# Strain along [111] under uniaxial stress as a control on the volume per atom of C (diamond)

The study seeks the strain along [111] under uniaxial stress at which C (diamond) has a volume per atom of 5.777 Å³, within 0.010 Å³. We run rev-vdW-DF2 in CP2K to find it. Runs are available at -2.4, -1.2, 0, +1.2 and +2.4 % and at no other setting.

The search begins at 0 %, which gives 5.718 Å³. It is known that stretching a crystal usually gives it more volume. As the present result is too low, the search continues with +1.2 % and finds 5.780 Å³. This is within the tolerance, so the search ends.